Picking a crystal by its mean nearest-neighbour distance: a look at crystals of space group Fm-3m

Among 10 crystals of space group Fm-3m, we calculate the mean nearest-neighbour distance of one candidate at a time with r2SCAN in VASP 6.6.1, looking for one within 0.030 Å of 2.841 Å. Here is the known mean atomic mass for each candidate:

| candidate | mean atomic mass (u) |
|---|---|
| CsRbSb2O6 | 56 |
| Sr2TaAlO6 | 48 |
| Cs2SBrF6 | 49 |
| CsK3 | 63 |
| Cs2YAgBr6 | 94 |
| TaTlPb2O6 | 90 |
| Sr3WO6 | 54 |
| Cs2RbYF6 | 55 |
| InAu3 | 176 |
| Cs2LiBiCl6 | 69 |

Among crystals of space group Fm-3m, a higher mean atomic mass has mostly gone together with a larger mean nearest-neighbour distance in earlier results. That helps decide which candidate to try.

Our first calculation, for Cs2RbYF6, gives 2.465 Å. Since the value falls short, we look for a higher mean atomic mass and choose Cs2LiBiCl6, with 69 u. Its result is 2.834 Å. This is the crystal we were looking for.